## Matching a target density within crystals of space group Ama2

This search covers 12 crystals of space group Ama2. It looks for a density of 4.84 g/cm³, within 0.30 g/cm³. Each run is a MACE-MPA-0 calculation in MACE 0.3.16 for a single candidate.

The table lists the known mean atomic mass of each candidate.

```
candidate  mean atomic mass (u)
Ga4TeSeS2                 68.70
LiTaAlP3                  51.30
ZnCu2GeS4                 49.17
TaNbN2                    75.47
CaMgO2                    24.10
Ni2CuSn                   74.91
Ta2NbSb                  144.14
SnPb2S4                   94.48
MgSnO2                    43.75
MgMn2Ir                   81.60
Cu2HgGeS4                 66.07
GaCd2AgO4                 58.30
```

For crystals of space group Ama2, earlier results link the mean atomic mass to the density. A higher mean atomic mass mostly means a higher density. Candidates are chosen accordingly.

The first candidate is SnPb2S4. Its density comes out as 5.67 g/cm³.

The last result is too high. A crystal with a lower mean atomic mass is next. This is MgMn2Ir, with a mean atomic mass of 81.60 u. It gives 9.26 g/cm³.

Against expectation, MgMn2Ir moved the result away from the target. The mean atomic mass does not explain everything. Since the value is too high, MgSnO2 follows. Its mean atomic mass of 43.75 u is lower. The calculation gives 4.60 g/cm³.

This crystal is the one sought. The search ends after three runs.